Finding the biaxial strain in the (001) plane that gives RuO2 (rutile) a target mean nearest-neighbour distance

The question is which biaxial strain in the (001) plane gives RuO2 (rutile) a mean nearest-neighbour distance of 1.937 Å, within 0.002 Å. Runs at several settings with r2SCAN+SOC in the unnamed plane-wave code answer it. For reference, the available settings are -2.25, -1.5, -0.75 and 0 %, and no others.

A first run is made at −1.5 %. The result is 1.916 Å. The current value is too low. From physics, stretching a crystal usually moves its atoms apart, so the search steps to −0.75 %. This gives 1.926 Å. A linear estimate based on the two most recent runs points to about +0.08 %. Running at the nearest setting, 0 %, gives 1.936 Å. With this, the target of 1.937 Å is reached within the tolerance, and no further runs are needed.

The following table gathers these runs in the sequence in which they were performed.

```
strain (%),mean nearest-neighbour distance (Å)
-1.5,1.916
-0.75,1.926
0,1.936
```